### Finding a target volume per atom among crystals of space group P6/mmm

This section describes a search among 13 crystals of space group P6/mmm for a volume per atom of 13.9 Å³, allowing 2.0 Å³. Candidates are calculated one at a time with PBE in the unnamed plane-wave code. The mean atomic mass of each candidate is already known and is listed in the table below.

```
candidate,mean atomic mass (u)
Zn2BeSe3,62.78
K3Zn2Bi,76.17
Cr2Ni,54.23
InSb5,120.60
Nb2P3,55.75
SnCl,77.08
Pd2PtS3,84.02
AlO5,17.83
Ti3PtGe,82.26
Mg2O5,18.37
AlCu2,51.36
Sr2Ca,71.77
Be2S,16.69
```

For crystals of space group P6/mmm, earlier results indicate that the volume per atom is mostly larger where the mean atomic mass is higher. The choice of candidates follows this trend. We begin with SnCl, whose volume per atom comes out at 28.0 Å³. Since the value is too high, we choose AlCu2, which has a lower mean atomic mass of 51.36 u. The calculation yields 13.0 Å³. The result agrees with the target within the tolerance, so the search ends with this crystal.